Calculations with PBE in GPAW determine the biaxial strain in the (0001) plane at which the strain normal to the plane of TiCrAlC (P-3m1) comes to -0.944 %, within 0.100 %. The choice of setting is restricted to -2, -1, +1 and +2 %.

At -2 %, the first result is 1.318 %. Because a crystal that is stretched in a plane usually gets thinner across it, a value that is too high calls for a move to -1 %. That setting gives 0.639 %. A linear estimate from the last two runs puts the target near +1.3 %. The closest setting available is +1 %, which gives -0.579 %. The last two runs, joined by a straight line, reach the target at about +1.6 %. The run at +2 %, the nearest setting, yields -1.146 %. Between the neighbouring settings +1 % and +2 %, the results pass the target -0.944 % without either coming within the tolerance. Setting +2 % comes closest, with -1.146 %. By linear interpolation the target would be reached at about +1.6 %.

The runs are given below in the sequence in which they were performed.

```
strain (%)  normal strain (%)
-2                      1.318
-1                      0.639
1                      -0.579
2                      -1.146
```